## Matching a target Young's modulus in GaP (zinc blende) through the share of P replaced by N

At what share of P replaced by N does GaP (zinc blende) get a Young's modulus of 143 GPa, within 7 GPa? Calculations with PET-OMAD-S in UPET 0.3.1 answer that. Settings other than 0, 25, 50, 75 and 100 % could not be run, so only those values are covered.

First try: 75 %, which gives 198 GPa. That is too high, and one run doesn't show which way to go, so the second run is at 100 %. It gives 254 GPa. A straight line through the last two runs reaches the target at about 50 %. The nearest available setting is 50 %, which gives 165 GPa. Continuing in the same direction to 0 % gives 114 GPa. From a linear estimate through the last two runs, the target should be near 28 %. The closest available setting, 25 %, gives 140 GPa. That is within tolerance of the target, so the search stops here.